Among 14 crystals of space group Ima2, the workflow seeks one with a minimum direct gap within 0.20 eV of 0.98 eV, calculating the minimum direct gap with PBEsol in VASP for one candidate at a time. The mean nearest-neighbour distance of every candidate is known from earlier calculations and is listed below.

```
candidate   mean nearest-neighbour distance (Å)
ZrSiO4                                     1.73
CS2                                        1.83
SiO2                                       1.62
SnSiO4                                     1.72
TiSnN2                                     2.00
CsHClF                                     1.75
TeSeO4                                     1.80
TiSiO4                                     1.68
Al3InSbAs3                                 2.51
CO2                                        1.39
MgZrN2                                     2.03
Ba2In2O5                                   2.21
MgZn2HgO4                                  1.99
Se2C                                       1.99
```

In earlier results on crystals of space group Ima2, mean nearest-neighbour distances and minimum direct gaps mostly move in opposite directions, a larger mean nearest-neighbour distance going with a smaller minimum direct gap. The search relies on this. First, Al3InSbAs3 is calculated. Its minimum direct gap is 0.57 eV. Too low. A candidate with a smaller mean nearest-neighbour distance is next, Ba2In2O5 (2.21 Å), which gives 0.96 eV. This is the crystal being looked for. The search ends after two runs.